**Mean nearest-neighbour distance of TiAl (P4/mmm) as a function of pressure**

This section finds the pressure giving TiAl (P4/mmm) a mean nearest-neighbour distance of 2.6758 Å, within 0.0060 Å, using PBEsol calculations in the unnamed plane-wave code. Calculations are available only at 0, 5, 10, 15 and 20 GPa.

At 0 GPa, the first calculation yields 2.7942 Å. Value so far: too high. Physically, pressure usually brings the atoms closer together. The search therefore moves to 10 GPa, with the result 2.7283 Å. A linear estimate based on the last two runs gives 18.0 GPa. The closest available setting is 20 GPa. It yields 2.6769 Å. That lies within the tolerance, so no further runs are made.